Dependence of the mean nearest-neighbour distance of AlRh (CsCl type) on the pressure and choice of a working point

Target: a mean nearest-neighbour distance of 2.538 Å for AlRh (CsCl type), within 0.002 Å, reached by adjusting the pressure. Method: PBEsol, in Quantum ESPRESSO. Within this protocol, a run can be made at each of 0, 2.5, 5, 7.5 and 10 GPa, and at no setting outside this list.

We begin at 0 GPa, which yields 2.575 Å. So far the result is too high. It is known that pressure usually brings the atoms closer together. The search therefore continues with 5 GPa, and the calculation returns 2.555 Å. A linear estimate from the last two points puts the target near 9.3 GPa, so the run is made at 10 GPa, the closest setting available, and gives 2.538 Å. That is within the tolerance, and no further run is needed.

The following table gathers the runs described so far, listed in the sequence in which they were performed.

| pressure (GPa) | mean nearest-neighbour distance (Å) |
|---|---|
| 0 | 2.575 |
| 5 | 2.555 |
| 10 | 2.538 |